Locating the biaxial strain in the (0001) plane at which Sc3GaO6 (R3) attains a required volume per atom

Using UPET 0.3.1 with PET-OMat-S, we determined which biaxial strain in the (0001) plane brings the volume per atom of Sc3GaO6 (R3) to 11.551 Å³, allowing a deviation of 0.009 Å³. Runs are available at -0.5, 0, +0.5 and +1 % and at no other settings.

We began at 0 %, which yields 11.492 Å³. The current value is too low. As stretching a crystal usually gives it more volume, the appropriate next setting is +1 %, and this yields 11.610 Å³. A linear estimate based on the last two points places the target near +0.50 %. We therefore ran at +0.5 %, the closest setting available, and obtained 11.552 Å³. With the target of 11.551 Å³ now matched within the tolerance, the search ends after three runs.